The aim is to find, among 9 crystals of space group R32 that contain oxygen, a crystal whose minimum direct gap equals 3.390 eV to within 0.100 eV. Candidates are evaluated successively by HSE06@PBE calculations with GPAW 26.7.0. The crystal structures entering these calculations had been optimized with PBEsol.

The following table gives the known mean atomic mass for all candidates.

```json
[
  {"candidate": "SnPbO3", "mean atomic mass (u)": 74.78},
  {"candidate": "SrZrAl2O6", "mean atomic mass (u)": 32.88},
  {"candidate": "AlIn3O6", "mean atomic mass (u)": 46.74},
  {"candidate": "LuAl2BO6", "mean atomic mass (u)": 33.57},
  {"candidate": "KZn2BCl2O3", "mean atomic mass (u)": 33.28},
  {"candidate": "ZnSiO3", "mean atomic mass (u)": 28.29},
  {"candidate": "LiNb2AgO6", "mean atomic mass (u)": 39.66},
  {"candidate": "KLiTa2O6", "mean atomic mass (u)": 50.39},
  {"candidate": "KLiBi2O6", "mean atomic mass (u)": 56.00}
]
```

Among crystals of space group R32 that contain oxygen, previous calculations indicate that a higher mean atomic mass generally accompanies a smaller minimum direct gap, and the selection is made accordingly.

1. The first candidate is KZn2BCl2O3, with a calculated minimum direct gap of 6.113 eV.
2. The result being too high, the search proceeds to KLiBi2O6, whose mean atomic mass of 56.00 u is higher. It returns 0.901 eV.
3. The linear estimate based on the preceding two results gives a mean atomic mass of roughly 45.15 u. We therefore calculate AlIn3O6 (46.74 u), the closest remaining candidate, and obtain 3.382 eV.

After three runs, AlIn3O6 is found to meet the target, with 3.382 eV.